The aim is a crystal among 9 crystals of space group I-4 whose elastic constant C11 is 83.39 GPa, within 9.00 GPa. The elastic constant C11 is obtained with PBEsol in the unnamed plane-wave code for one candidate after another. For each candidate, the mean nearest-neighbour distance is known from earlier calculations:

```
candidate   mean nearest-neighbour distance (Å)
Mg2SiGeN4                                  1.85
MgCdPb2P4                                  2.56
Ca2SiGeN4                                  1.93
Ba2SiGeN4                                  2.02
BPO4                                       1.48
GaCuHg2Se4                                 2.46
InAg2BS4                                   2.15
Sr2SiGeN4                                  1.98
MnGaInTe4                                  2.67
```

For crystals of space group I-4, earlier results link the mean nearest-neighbour distance to the elastic constant C11: where the mean nearest-neighbour distance is larger, the elastic constant C11 is mostly lower. The choice of candidates follows this. The search starts with Sr2SiGeN4, which gives 288.09 GPa. The target lies below this value, so MnGaInTe4, at a larger mean nearest-neighbour distance of 2.67 Å, is calculated next: 43.68 GPa. By a straight line through the two latest results, the target lies near a mean nearest-neighbour distance of 2.56 Å. The nearest remaining candidate is MgCdPb2P4, with 2.56 Å, which gives 73.33 GPa. A straight line through the last two points suggests a mean nearest-neighbour distance of about 2.52 Å, so GaCuHg2Se4, with 2.46 Å, is next. It gives 77.56 GPa. This is the crystal that was looked for, and the search ends.